### Finding a crystal of a chosen mean nearest-neighbour distance among crystals of four elements

Which of 11 crystals of four elements has a mean nearest-neighbour distance of 2.696 Å, within 0.020 Å? Candidates are calculated one after another with PBE, run in CP2K 2026.2.

The candidates, with their known mean atomic mass:

| candidate | mean atomic mass (u) |
|---|---|
| GaIn5SbAs5 (P3m1) | 95.0 |
| Zn4Te2SeS (Pmm2) | 78.5 |
| AlGaIn2N4 (Cm) | 47.8 |
| AlIn4As2P3 (R3m) | 72.9 |
| Ba2TaSnO6 (P4/mmm) | 67.0 |
| Sr6TeCN2 (P4/mmm) | 69.3 |
| CoPdSeO (R3m) | 65.1 |
| TaMoSi2Ge2 (Amm2) | 79.7 |
| BaSrMo2O6 (P4/mmm) | 51.3 |
| AlGaCu2Se4 (P-3m1) | 67.5 |
| Co2Ni2Si3Ge (Pm) | 49.0 |

Previous results for crystals of four elements indicate that a higher mean atomic mass mostly comes with a larger mean nearest-neighbour distance. Candidates were chosen with this in mind.

A first calculation, for AlIn4As2P3, gives 2.560 Å.

Below target, so the next candidate has a higher mean atomic mass: TaMoSi2Ge2 at 79.7 u, giving 2.693 Å.

The target of 2.696 Å is met by this crystal. The search is complete after two runs.